### A search over shear strain between [001] and [010] for a target minimum direct gap in Si5GeN8 (Cc)

We want to find the shear strain between [001] and [010] at which Si5GeN8 (Cc) has a minimum direct gap of 4.18 eV, to within 0.01 eV. The calculations are done with AM05 in VASP 6.6.1. We took the crystal structures from an earlier relaxation with PBEsol. The runs can only be carried out at the following settings: 0, +2.25, +4.5 and +6.75 %.

At 0 %, the first calculation gives 4.22 eV. The first run used a setting at one end of the available range, and its result came out too high. Only settings on one side are left to try, so the next run uses +4.5 %. It gives 4.18 eV. With this, the target of 4.18 eV is met within the tolerance, and the search stops.